At which pressure does the lattice parameter a of RuGe (P2_13) reach 4.8453 Å, within 0.0020 Å? Calculations with r2SCAN in VASP 6.6.1 can answer this. Runs were possible at a fixed set of settings only. These were 0, 1.5, 3 and 6 GPa.

A first calculation at 0 GPa gives 4.8567 Å. The search tries 1.5 GPa next and gets 4.8440 Å. The reason for this choice is simple. The value was too high, and pressure usually shortens the lattice parameters. This is close enough to the target of 4.8453 Å. The search stops after two runs. An interpolation between the runs puts the exact value of 4.8453 Å at about 1.35 GPa.